Among 9 crystals that contain cadmium, we look for a crystal whose effective electron mass equals 0.80 mₑ within 0.01 mₑ. Each candidate is calculated in turn with WC in SIESTA. Earlier calculations report the minimum direct gap of all candidates, and the table below summarises these values.

| candidate | structure | minimum direct gap (eV) |
|---|---|---|
| Zn2Cd3Te5 | R3m | 0.7 |
| MgZn2CdS4 | P3m1 | 1.7 |
| Cd4TeSe3 | Cm | 0.4 |
| CdPbS2 | P3m1 | 1.8 |
| K4CdP2 | R-3m | 1.0 |
| MgCd3S4 | Amm2 | 1.5 |
| Cd3HgSeS3 | P3m1 | 0.5 |
| ZrCdN2 | R-3m | 2.2 |
| MgZn2Cd2S5 | R3m | 1.6 |

Earlier results for crystals that contain cadmium show that those with a larger minimum direct gap mostly have a larger effective electron mass, and this trend guides the choice among the candidates.

We start with MgZn2CdS4, whose effective electron mass comes out at 0.17 mₑ. The value falls short of the target, and we choose ZrCdN2, whose minimum direct gap is larger at 2.2 eV. It gives 0.80 mₑ. This crystal therefore matches the target of 0.80 mₑ, and the search stops after two runs.